At what biaxial strain in the (010) plane does the volume per atom of In3Au4Sn (Pmm2) come to 22.28 Å³, within 0.03 Å³? This is settled by calculations with PBE in VASP. Calculations are available only at -3, -1.5, 0, +1.5 and +3 %.

A first calculation at 0 % gives 22.12 Å³. Since stretching a crystal usually gives it more volume and the present value is too low, +3 % is the natural next setting. It yields 22.35 Å³.

By a linear estimate from the last two runs, the target lies at about +2.1 %. The nearest setting, +1.5 %, yields 22.28 Å³. This is close enough to the target, and three runs suffice.